# Search over biaxial strain in the (110) plane for a set minimum direct gap of ZrSiO4 (I4_1/amd)

The question is which biaxial strain in the (110) plane brings the minimum direct gap of ZrSiO4 (I4_1/amd) to 6.735 eV, within 0.020 eV. Calculations with HSE06 in the unnamed plane-wave code answer it. The structures were relaxed beforehand with r2SCAN. Runs are possible only at 0, +1.5, +3 and +4.5 %.

At +4.5 %, the first result is 6.353 eV.

The first setting lay at the edge of the range. The resulting value was too low. The search could only continue in one direction. It continued with +1.5 %. The value there is 6.671 eV.

The last step went the right way, but not far enough. The next run goes further, to 0 %. It gives 6.731 eV.

This run, at 0 %, hits the target with 6.731 eV.